Which of the crystals of space group P-43m that contain phosphorus has the wanted elastic constant C12

We look for a crystal with an elastic constant C12 of 56.09 GPa, allowing 1.00 GPa, among 8 crystals of space group P-43m that contain phosphorus. One candidate at a time is calculated with PBEsol in Quantum ESPRESSO 7.5. Earlier calculations give the formation energy for every candidate, as listed below.

```json
[
  {"candidate": "Al4AsP3", "formation energy (eV/atom)": -0.5377},
  {"candidate": "Si3P4", "formation energy (eV/atom)": -0.1333},
  {"candidate": "B4SbP3", "formation energy (eV/atom)": -0.1283},
  {"candidate": "GaB3P4", "formation energy (eV/atom)": -0.2236},
  {"candidate": "In4Sb3P", "formation energy (eV/atom)": -0.0746},
  {"candidate": "Ga4SbP3", "formation energy (eV/atom)": -0.2781},
  {"candidate": "Al4PN3", "formation energy (eV/atom)": -0.9974},
  {"candidate": "GaIn3P4", "formation energy (eV/atom)": -0.2439}
]
```

For crystals of space group P-43m that contain phosphorus, previous results suggest a simple guide: where the formation energy is higher, the elastic constant C12 is mostly lower. The candidates are picked with this in mind.

First calculated is Si3P4, and the result is 47.09 GPa. That is too low, so the next candidate has a lower formation energy: GaIn3P4, with −0.2439 eV/atom. It gives 55.51 GPa. This crystal meets the target of 56.09 GPa, and the search stops after two runs.